Target: a mean nearest-neighbour distance of 3.238 Å for CsPbBr3 (cubic perovskite), within 0.002 Å. Setting varied: biaxial strain in the (111) plane. Method: PBE in GPAW. Only the settings -2, -1, 0, +1 and +2 % can be used here, so any value in between has to be judged from these runs.

The first run, at 0 %, gives 3.252 Å. The current value is too high, and stretching a crystal usually moves its atoms apart. This points to -1 % as the next setting. The run gives 3.238 Å. This falls inside the tolerance, so no further runs are needed. In total the search took two runs.